Calculations with PBEsol in VASP 6.6.1 were used to determine the strain along [001] under uniaxial stress for which Ce2AsICl2 (P4mm) reaches a mean nearest-neighbour distance of 2.967 Å, within 0.002 Å. Calculations are available only at 0, +1, +2 and +3 %, so the answer is limited to these settings.

A first calculation at +3 % yields 3.001 Å. So far the result is too high. Because stretching a crystal usually moves its atoms apart, the search continued with +1 % and obtained 2.978 Å. The last two runs, joined by a straight line, suggest roughly 0.0 %, and the nearest setting we could use, 0 %, yields 2.967 Å. With this the target of 2.967 Å is met within the tolerance, and the search is complete.